For Cs3BrCl2 (P-6m2), the strain along [0001] under uniaxial stress that gives a minimum direct gap of 5.630 eV, within 0.005 eV, is sought with HSE06@PBE calculations in GPAW 26.7.0. The structures used here were relaxed with PBEsol in advance. Runs can be made at -0.8, 0, +0.8 and +1.6 % and at no other settings.

Run one: 0 %, with 5.702 eV. The value exceeds the target, and the right direction is not yet clear. At -0.8 %, the result is 5.737 eV. A linear estimate from the last two runs puts the target near +1.65 %. The closest setting, +1.6 %, yields 5.629 eV. That meets the target of 5.630 eV within tolerance. The search stops here, after three runs.

Table of runs, in order of execution:

| strain (%) | minimum direct gap (eV) |
|---|---|
| 0 | 5.702 |
| -0.8 | 5.737 |
| 1.6 | 5.629 |